For Ga3InO6 (R3), we seek the biaxial strain in the (0001) plane giving a minimum direct gap of 2.418 eV, with a tolerance of 0.020 eV, from LDA calculations carried out in Quantum ESPRESSO 7.5. Calculations are available only at 0, +1, +2 and +3 %.

The first run, at +2 %, gives 2.274 eV.

The value is too low. One run cannot indicate the direction, so we add a second run at +3 %, which gives 2.073 eV.

The linear estimate from the last two runs places the target near +1.3 %. We run at +1 %, the closest available setting, and obtain 2.407 eV.

With this, the search for 2.418 eV is complete after three runs.